# The biaxial strain in the plane normal to [111] at which Ag (fcc) attains a prescribed volume per atom

At which biaxial strain in the plane normal to [111] does Ag (fcc) reach a volume per atom of 17.68 Å³, within 0.02 Å³? This is answered with r2SCAN calculations in the unnamed code. Only the settings 0, +0.42, +0.83, +1.25, +2.08 and +2.5 % are available for calculation.

Run 1 is at 0 % and gives 17.28 Å³. The last result was too low. The relevant physical fact is that stretching a crystal usually gives it more volume. Accordingly, +1.25 % was chosen next. This run gave 17.52 Å³. A linear estimate from the last two runs places the target near +2.08 %. The run at +2.08 %, the nearest available setting, gives 17.68 Å³. This is within the tolerance. The search is complete.